Calculations at the Stillinger-Weber level in LAMMPS are used here to find at which biaxial strain in the (010) plane the strain normal to the plane of Zn2CdTe2Se (Cm) equals -1.14 %, within 0.20 %. The available settings are -2.4, -1.2, +1.2 and +2.4 %, and runs at settings in between are not possible.

The first run, at -2.4 %, gives 2.42 %. At present the value is too high. Physics tells us that a crystal that is stretched in a plane usually gets thinner across it, so +1.2 % comes next. Its result is -1.17 %. Here the result falls within the tolerance around the target -1.14 %, and the search ends. Between the runs, an interpolation puts exactly -1.14 % at about +1.17 %.